In this exercise we search among 8 elemental crystals for one whose elastic constant C11 is 516 GPa within 20 GPa. Each candidate is calculated in turn with PBE in ABINIT 10.8.3.

For each candidate, the volume per atom has been calculated before, and we gather these values in the table below.

| candidate | volume per atom (Å³) |
|---|---|
| Ir (fcc) | 14.480 |
| Al (hcp) | 16.627 |
| W (bcc) | 16.129 |
| Te (P3_221) | 34.673 |
| As (Pm-3m) | 20.368 |
| K (bcc) | 73.857 |
| Na (bcc) | 37.126 |
| Ba (bcc) | 63.887 |

Earlier results for elemental crystals show that volume per atom and elastic constant C11 mostly move in opposite directions, so that a larger volume per atom tends to go with a smaller value of elastic constant C11. We use this to guide the choice among the candidates.

The first candidate is Te, and its elastic constant C11 comes out as 32 GPa. That falls short, so we pick a candidate with a smaller volume per atom, namely Ir (14.480 Å³), which yields 590 GPa. A straight line through the last two results puts the target at a volume per atom of about 17.158 Å³. Of the candidates left, Al comes nearest with 16.627 Å³, and it gives 115 GPa. The value lies below the target, so the next candidate should have a smaller volume per atom. We take W, with 16.129 Å³, and obtain 512 GPa. The result meets the condition, so this is the crystal sought, found after four runs.